**Reaching a chosen in-plane stress in Mg2AsCl (R3m) by adjusting the biaxial strain in the (0001) plane**

At which biaxial strain in the (0001) plane does Mg2AsCl (R3m) attain an in-plane stress of 1.05 GPa, within 0.20 GPa? PBEsol calculations in GPAW address this. The accessible settings are limited to -3, -1.5, +1.5 and +3 %.

At -3 %, the initial calculation yields -2.75 GPa. At this stage the result is too low. It is known that more stretching needs more tensile stress. The search therefore moves to -1.5 %, which yields -1.32 GPa. The linear estimate from the last two runs is about +1.0 %. At +1.5 %, nearest to it, the result is 1.17 GPa. Since this matches the target of 1.05 GPa within the tolerance, no further runs are needed.